To find the strain along [001] under uniaxial stress at which AlGaInAs3 (Cm) has a band gap of 0.672 eV (within 0.004 eV), calculations were run with PBEsol+D3 using SIESTA 5.4.2. Structural relaxation was done beforehand with PBEsol, and the values here were calculated on those structures. The data set contains runs for -1, -0.5, 0, +0.5 and +1 %, and for no other settings.

Starting at +1 %, the calculation gives 0.626 eV. The search started at one end of the available settings. That first value is too low, so the remaining candidates all lie on one side, and +0.5 % comes next. Its result is 0.649 eV. A linear estimate from the last two runs gives about 0.00 %. The next run is therefore at 0 %, the nearest available setting, and the result is 0.671 eV. That lies close enough to the target of 0.672 eV, so no further runs are needed.